This study seeks the biaxial strain in the (001) plane that brings the volume per atom of ZnTe (zinc blende) to 28.4 Å³, within 0.1 Å³, by means of Stillinger-Weber calculations with LAMMPS. In the present work, only the settings -1.2, 0, +1.2 and +2.4 % were accessible to calculation.

An initial calculation at +2.4 % yields 29.0 Å³.

The value obtained so far is too high. Since stretching a crystal usually gives it more volume, the next run used 0 %, which gave 28.4 Å³.

The value thus meets the target of 28.4 Å³ within the stated tolerance, and the search ends here after two runs.